The question was at which biaxial strain in the (0001) plane the density of LiSbTe2 (R-3m) would reach 5.61 g/cm³, within 0.01 g/cm³, and we answered it with PBE calculations in VASP 6.6.1. Only the settings -3, -2, -1 and 0 % are admissible for the calculations.

We started at 0 % and got 5.55 g/cm³.

At this point the value was too low. We knew that stretching a crystal usually lowers its density, so we moved to -2 %, which gave 5.68 g/cm³.

The linear estimate from the last two runs put the target at about -0.9 %, so we went to -1 %, the nearest available setting. That gave 5.61 g/cm³.

That fell inside the tolerance, and we were done after three runs.